### Selecting one of the crystals of three elements by its refractive index

Among 15 crystals of three elements, I searched for one whose refractive index equals 1.87 to within 0.03, using r2SCAN calculations in the unnamed plane-wave code, one candidate at a time. Earlier calculations provide the band gap for each candidate, as listed in the following table.

| candidate | structure | band gap (eV) |
|---|---|---|
| Au2BrCl | I4_1md | 2.276 |
| SrCa2O3 | Immm | 3.377 |
| Cs2ZrI6 | Fm-3m | 2.099 |
| Na2MoO4 | spinel | 4.863 |
| SrSnO3 | Imma | 2.556 |
| MgCdTe2 | Pmc2_1 | 2.063 |
| Li4HN | I4_1/a | 2.474 |
| BSbO4 | I4_1/amd | 2.399 |
| TiGeO4 | P6_3mc | 4.852 |
| ScAgO2 | P6_3/mmc | 2.557 |
| K4I3Cl | Im-3m | 4.242 |
| InAlN2 | P-4m2 | 1.537 |
| MgCdS2 | P3m1 | 2.494 |
| HfSi3O8 | C222 | 5.380 |
| ZnSiO3 | R3c | 4.581 |

Earlier results for crystals of three elements show that those with a larger band gap mostly have a lower refractive index. I used this to guide the choice of the next candidate.

The refractive index of BSbO4, the first candidate, is 2.04.

Because this is too high, I picked SrCa2O3 next, with a larger band gap (3.377 eV). The calculation yields 1.88.

This crystal is therefore the one I was looking for.